Selecting a crystal from crystals that contain phosphorus by its mean nearest-neighbour distance

This section asks which of 12 crystals that contain phosphorus reaches a mean nearest-neighbour distance of 2.2265 Å, to within 0.0050 Å. Candidates are calculated one by one with optB88-vdW in SIESTA. The candidates and their known mean atomic masses are listed below.

```
candidate     structure  mean atomic mass (u)
AlGaInP3           P3m1                    51
NbRuP      half-Heusler                    75
TaNbMoP3           Amm2                    77
GaInAsP            P3m1                    73
Li3PS4            I-42m                    23
Mg4PCl5           P-62m                    31
Al7Sb3P4            R3m                    48
GaInP2             P3m1                    62
Al2GaInP4            Pm                    45
CdPbPF           P4/nmm                    92
CdGeP2            I-42d                    62
ZrMoP2             Imm2                    62
```

The choice of candidates rests on earlier results for crystals that contain phosphorus. In these, the mean nearest-neighbour distance is mostly larger where the mean atomic mass is higher. The first candidate, GaInAsP, gives 2.5226 Å. Since the result lies above the target, a crystal with a lower mean atomic mass is taken next: Li3PS4, at 23 u, which gives 2.2260 Å. The result meets the target of 2.2265 Å within the tolerance. This crystal is the one sought, and the search ends after two runs.